To locate the biaxial strain in the (0001) plane at which Ga3InTe2Se2 (P3m1) attains a density of 5.47 g/cm³ within 0.01 g/cm³, we performed SevenNet-0+D3(BJ) calculations in SevenNet 0.13.0 at several settings. Only the settings -2.4, -1.6, -0.8 and 0 % are admissible in the runs, which means that the search proceeds over these values alone.

We begin at 0 %, where the calculation yields 5.41 g/cm³. As the current result is too low and stretching a crystal usually lowers its density, the search continues on the side this indicates, with −1.6 %. That run gives 5.53 g/cm³.

A straight line through the last two runs reaches the target at about −0.80 %. The nearest available setting is −0.8 %, and there the calculation gives 5.47 g/cm³. With this value inside the tolerance, the search is complete after three runs.

Below, the runs are listed one by one in the order in which they were made.

| strain (%) | density (g/cm³) |
|---|---|
| 0 | 5.41 |
| −1.6 | 5.53 |
| −0.8 | 5.47 |